Search for a specified Debye temperature among crystals of three elements

The task is to identify which of 13 crystals of three elements has a Debye temperature of 138.7 K, within 10.0 K. The Debye temperature is calculated for one candidate at a time with SevenNet-l3i5 in SevenNet. The mean atomic mass of each candidate is already known and is listed below.

| candidate | structure | mean atomic mass (u) |
|---|---|---|
| TaNb4Mo5 | P4/mmm | 103 |
| Fe6SiSn | R-3m | 60 |
| MnCoB2 | P2_1/m | 34 |
| Al2NiCu2 | R3m | 48 |
| ZrHfN2 | C2 | 74 |
| Al4NiCu | P4/mmm | 38 |
| CoPt2Si6 | P-3m1 | 69 |
| HfCoSi2 | Pmma | 73 |
| Al3AsP2 | P3m1 | 36 |
| Al8As7P | P3m1 | 48 |
| GeSnO3 | cubic perovskite | 48 |
| InCuAu | Cmcm | 125 |
| CsK3Br4 | Im-3m | 71 |

Previous results for crystals of three elements suggest that a higher mean atomic mass is mostly accompanied by a lower Debye temperature. The next candidate is chosen on this basis. The first candidate is MnCoB2, whose Debye temperature comes out as 657.1 K. Since the result exceeds the target, the next candidate should have a higher mean atomic mass. This is InCuAu (125 u), which gives 140.8 K. The search is therefore complete, with this crystal as the result after two runs.